The biaxial strain in the (001) plane is sought at which the in-plane stress of PtS (P4_2/mmc) comes to -1.318 GPa, to within 0.200 GPa. Runs use LDA with SIESTA. The entries for this crystal cover -1.5, -0.75, +0.75 and +1.5 % and no other settings.

At +1.5 %, the starting point, the result is 2.367 GPa. The current result is too high, and more stretching needs more tensile stress. The search therefore moves to +0.75 %. This gives 1.203 GPa.

A linear estimate through the last two points gives about -0.87 %, so the next run is at -0.75 %. It yields -1.227 GPa. This value is close enough to -1.318 GPa, so no further runs are needed. Total: three runs.